Among 11 crystals of space group Pmm2 that contain nitrogen, one with a bulk modulus of 300.14 GPa, within 9.00 GPa, is wanted. Calculations with PBEsol in VASP 6.6.1 treat one candidate at a time. Previous calculations supply the formation energy for all candidates. They are listed below.

<table>
<tr><th>candidate</th><th>formation energy (eV/atom)</th></tr>
<tr><td>AlBAsN</td><td>-0.30</td></tr>
<tr><td>AlGaPN</td><td>-0.52</td></tr>
<tr><td>AlInSbN</td><td>-0.17</td></tr>
<tr><td>HfTi2TaN4</td><td>-1.72</td></tr>
<tr><td>YSc2InN4</td><td>-1.43</td></tr>
<tr><td>AlGaSbN</td><td>-0.18</td></tr>
<tr><td>HfTi2MoN4</td><td>-1.54</td></tr>
<tr><td>Al4As3N</td><td>-0.51</td></tr>
<tr><td>Al2GaBN4</td><td>-1.03</td></tr>
<tr><td>CrMoN2</td><td>-0.61</td></tr>
<tr><td>YScIn2N4</td><td>-0.89</td></tr>
</table>

Among crystals of space group Pmm2 that contain nitrogen, a higher formation energy has in earlier results mostly gone together with a lower bulk modulus. The search draws on this tendency.

The search starts with YSc2InN4. The result is 189.04 GPa. The next candidate, HfTi2TaN4, has a lower formation energy of -1.72 eV/atom, since the last result was too low. It gives 303.35 GPa. The tolerance is satisfied. The search ends with this crystal.